Finding the biaxial strain in the (0001) plane that sets the strain normal to the plane of Lu2O3 (P-3m1)

For Lu2O3 (P-3m1), the biaxial strain in the (0001) plane is adjusted until the strain normal to the plane comes to 0.71 %, within 0.20 %. The strain normal to the plane is calculated with PET-OMat-S in UPET 0.3.1. Runs are available only at -1.5, -0.75, +0.75 and +1.5 %.

Run one is at -1.5 % and gives 1.59 %. So far the result is too high. Because a crystal that is stretched in a plane usually gets thinner across it, the search moved to -0.75 %. That run gave 0.78 %. The target of 0.71 % is reached within the tolerance. The search ends here after two runs.